Which biaxial strain in the (0001) plane gives Cu3Ge (P-6m2) a Fermi velocity of 10.07 ×10⁵ m/s, within 0.02 ×10⁵ m/s? Calculations with PBE in FLEUR will tell us. These calculations start from structures relaxed earlier with another method, namely PBEsol. Here the choice is fixed in advance: a run is possible at -1.5, -0.75, 0, +0.75 and +1.5 % and at no other setting.

The first run, at -0.75 %, gives 9.99 ×10⁵ m/s. Lower than we want. A single run can't show the direction, so we take +0.75 % next and get 9.73 ×10⁵ m/s. From a linear estimate based on the last two runs, the target should be near -1.21 %, so the next run is at -1.5 %, the nearest available, giving 10.07 ×10⁵ m/s. Close enough to 10.07 ×10⁵ m/s, and the search ends after three runs.